Using UPET at the PET-OMAD-S level, I search 13 crystals of space group Pm-3m that contain tin for a density of 5.323 g/cm³, with a tolerance of 0.200 g/cm³, calculating one candidate at a time. Below, the candidates are listed with their mean atomic mass, which is already known.

```
candidate  mean atomic mass (u)
Sn4TeSe3                  104.9
Si4GeSn3                   67.6
HfSn3Se8                   97.2
SnPb3S4                   108.6
Ca3SnS                     54.2
Sn3PbSe4                  109.9
Sn4As3P                    91.3
Sr3SnTe4                  111.5
Mg8Si3Sn                   33.1
Y3SnC                      79.5
Cd3SnS4                    73.0
SnPb3Te4                  156.3
Sr3SnO                     79.5
```

Since earlier results for crystals of space group Pm-3m that contain tin mostly pair a higher mean atomic mass with a higher density, I use the mean atomic mass to pick which candidate to try.

For the first candidate, SnPb3Te4, the calculation gives 7.896 g/cm³. The result exceeds the target. I therefore choose SnPb3S4, whose mean atomic mass is lower at 108.6 u, and obtain 7.148 g/cm³. Too high. A crystal with a lower mean atomic mass comes next, namely Si4GeSn3 at 67.6 u, which gives 5.429 g/cm³. The value agrees with 5.323 g/cm³ within the tolerance, so this crystal is the answer to the search.